Calculations (PET-OMat-S, UPET) are used to find at which pressure the density of TiTa2Co9 (P4/mmm) equals 11.14 g/cm³, to within 0.02 g/cm³. Only the settings 0, 2.5, 5, 7.5 and 10 GPa are available for calculation.

The search begins at 0 GPa, which gives 11.01 g/cm³. The value so far is too low. Since pressure raises the density, the next setting was taken on the side this indicates: 5 GPa, which gave 11.25 g/cm³. By a straight line through the two latest results, the target lies at about 2.7 GPa. The run at 2.5 GPa, nearest to it, gives 11.13 g/cm³. This is within the tolerance, and the search ends.